For ZnCdC4S4N4 (I-4), a band gap of 3.67 eV is wanted, with a tolerance of 0.01 eV. The biaxial strain in the (001) plane is changed from run to run, and the band gap is calculated each time with PBE in SIESTA. Before these calculations, the crystal structures had been relaxed with PBEsol. Runs are restricted to a fixed set of settings, namely -2.4, -1.2, 0, +1.2 and +2.4 %.

A value of 3.81 eV is found in the first run, which is made at −2.4 %. The first run was made at an end of the range, and the value obtained was too high. Only the settings on one side therefore remain, so 0 % is tried next. It gives 3.75 eV. If a straight line is drawn through the last two results, the target is reached at about +3.2 %. The run is made at the nearest available setting, +2.4 %, and gives 3.67 eV. The required accuracy has been reached, and the search is finished with three runs.